We search for the pressure that brings the lattice parameter c of SnSiO4 (Pmma) to 8.3682 Å within 0.0030 Å, using rigid-ion Morse in LAMMPS. The available runs cover 0, 1.5, 3, 4.5 and 6 GPa and no settings in between.

At 3 GPa, the first run yields 8.3513 Å.

The current result is too low, and pressure usually shortens the lattice parameters. The search therefore tries 1.5 GPa next and obtains 8.3669 Å.

That meets the target of 8.3682 Å within the tolerance, and the search stops.